Screening of crystals of space group I-4m2 for a target maximum zone-centre phonon frequency without LO shift

Which of 15 crystals of space group I-4m2 has a maximum zone-centre phonon frequency without LO shift of 167 cm⁻¹, to within 20 cm⁻¹, is determined by calculating one candidate after another with PET-MAD-S 1.6 in UPET. The following table gives the known mean atomic mass of each candidate.

```
candidate   mean atomic mass (u)
ZrHf2TiN4                  69.01
Ga2InB2As5                 65.05
AlIn2Sb2N                  85.69
YAl2InN4                   39.21
Ge4Sn                      81.85
In2AgBiSe2                117.41
Mg5TeSe4                   56.50
Ti2CO2                     27.95
LuSc2AlN4                  43.49
AlCuAg2                    76.57
YSc2InN4                   43.71
VWO4                       49.80
CdPb4Se5                  133.61
SnBN2Cl                    38.60
HfTiO4                     48.39
```

For crystals of space group I-4m2, a higher mean atomic mass has been found in earlier results to go mostly with a lower maximum zone-centre phonon frequency without LO shift, and the selection was guided accordingly.

For AlIn2Sb2N, the first candidate, the maximum zone-centre phonon frequency without LO shift is calculated to be 380 cm⁻¹.

As the value exceeds the target, a candidate with a higher mean atomic mass is chosen, namely In2AgBiSe2 (117.41 u), which yields 192 cm⁻¹.

Based on a straight line through the last two values, the target lies at a mean atomic mass of approximately 121.63 u. The closest candidate not yet calculated is CdPb4Se5, at 133.61 u, and its result is 178 cm⁻¹.

This is within the tolerance of the target, 167 cm⁻¹, and this crystal is therefore identified as the one sought. The search ended after three runs.